**Finding the biaxial strain in the (0001) plane that sets the mean nearest-neighbour distance of WSnSeS3 (P3m1)**

We look for the biaxial strain in the (0001) plane at which WSnSeS3 (P3m1) has a mean nearest-neighbour distance of 2.529 Å. A deviation of up to 0.002 Å is accepted. Each run is an r2SCAN+D3(BJ) calculation with GPAW 26.7.0. Only the settings -1, 0, +1 and +2 % are available for runs.

At +2 %, the first calculation gives 2.539 Å. The last result is too high. The relevant physics is that stretching a crystal usually moves its atoms apart. 0 % lies on the side this suggests. Its result is 2.517 Å. A straight line through the last two points hits the target near +1.1 %. Running at +1 %, the closest setting, gives 2.528 Å. This value is close enough to the target of 2.529 Å. The search took three runs.